**Search of crystals of space group Cm for a target transverse speed of sound**

Candidates: 12 crystals of space group Cm. The transverse speed of sound of each is calculated in turn with PBEsol in the unnamed code until one reaches 2.03 km/s within 0.08 km/s. Candidate volumes per atom from earlier calculations are tabulated below.

```json
[
  {"candidate": "Al4In2Sb4AsP", "volume per atom (Å³)": 28.24},
  {"candidate": "Al6SbAsP4", "volume per atom (Å³)": 22.09},
  {"candidate": "Cu4SiGeTe6", "volume per atom (Å³)": 25.79},
  {"candidate": "CdAg2PbTeS3", "volume per atom (Å³)": 26.47},
  {"candidate": "AlGa2Cd3Sb3Te3", "volume per atom (Å³)": 31.24},
  {"candidate": "CaMg2ZnCd2Se6", "volume per atom (Å³)": 27.39},
  {"candidate": "Al5GaAs3P3", "volume per atom (Å³)": 21.57},
  {"candidate": "TaNbAl2O8", "volume per atom (Å³)": 11.76},
  {"candidate": "Al5Ga3Sb4As4", "volume per atom (Å³)": 26.32},
  {"candidate": "NiPt3W", "volume per atom (Å³)": 14.17},
  {"candidate": "Ga4AsP3", "volume per atom (Å³)": 20.71},
  {"candidate": "Al2BSb2As", "volume per atom (Å³)": 23.03}
]
```

For crystals of space group Cm, earlier results show that those with a larger volume per atom mostly have a lower transverse speed of sound. The next candidate is chosen on this basis.

The first candidate is Al5GaAs3P3, with a transverse speed of sound of 3.59 km/s. To bring the value down, a crystal with a larger volume per atom is taken: Al4In2Sb4AsP, at 28.24 Å³. Its result is 2.42 km/s. By a linear estimate from the last two results, the target lies at a volume per atom near 30.46 Å³. AlGa2Cd3Sb3Te3, at 31.24 Å³, is the closest remaining candidate and gives 1.96 km/s. This crystal satisfies the requirement, so no further candidates are checked. Total: three runs.